The task is to find, among 9 crystals that contain selenium, a crystal with an effective hole mass of 0.741 mₑ, within 0.020 mₑ. Each candidate is calculated in turn with r2SCAN in VASP.

The table below lists the band gap for every candidate, taken from earlier calculations.

```
candidate,structure,band gap (eV)
Mg2BeCd2HgSe6,Pm,1.542
Mg6Se5S,Cm,3.393
Cd4Te3Se,P-4m2,1.019
Ga4TeSeS2,Ama2,0.360
Zn3Cd8HgSe10S2,P1,1.088
In2CdSe2S2,C2,1.659
MgPb2TeSe2,P-3m1,0.741
MnCdSe2,R3m,0.747
Mg3CdSe4,Cm,2.554
```

Earlier results give us a hint for crystals that contain selenium. Those whose band gap is larger mostly have an effective hole mass that is larger, so we pick candidates with that in mind.

The search begins with In2CdSe2S2, which gives 0.409 mₑ. We need to go up, so we try a larger band gap: Mg6Se5S at 3.393 eV, which gives 0.722 mₑ. That matches the target of 0.741 mₑ, so this is the crystal we were looking for, found after two runs.